Search of crystals that contain lead for a specified value of minimum direct gap

This section describes a search among 11 crystals that contain lead for one whose minimum direct gap equals 1.81 eV, within 0.09 eV. Each candidate is calculated individually with PBEsol in FLEUR MaX-R8.1. The geometries were taken from an earlier relaxation carried out with PBE. For all candidates, the mean atomic mass is available in advance. The values are as follows.

| candidate | structure | mean atomic mass (u) |
|---|---|---|
| SrTi2PbO6 | P4mm | 49 |
| ZnPbTe2 | P-4m2 | 132 |
| HgPbTe2 | P3m1 | 166 |
| CdPb2Se3 | P-3m1 | 127 |
| CsPbBr2Cl | P4/mmm | 107 |
| SnPbTeS | R3m | 121 |
| SnPbTe2 | Pmm2 | 145 |
| TiAl2PbO6 | I-42m | 41 |
| In2Pb2O5 | Ima2 | 80 |
| TiSnPb2O6 | R3m | 68 |
| Sr2MgNb2PbO9 | P-3m1 | 49 |

Previous calculations on crystals that contain lead show a tendency for the minimum direct gap to be smaller when the mean atomic mass is higher. This tendency informs the choice of the next candidate. Starting with SnPbTe2, the result obtained is 0.16 eV. Being below the target, this result points to a crystal with a lower mean atomic mass. TiSnPb2O6, whose mean atomic mass is 68 u, gives 2.52 eV. A linear estimate from the two most recent results puts the target near a mean atomic mass of 91 u. The nearest remaining candidate is In2Pb2O5 (80 u), which yields 1.27 eV. The search ends without a match. Based on the results so far and the rule that guided the search, the wanted crystal should have a mean atomic mass between 68 u and 80 u, but none of the remaining candidates falls in that interval. After three runs, the closest result was that of In2Pb2O5, at 1.27 eV.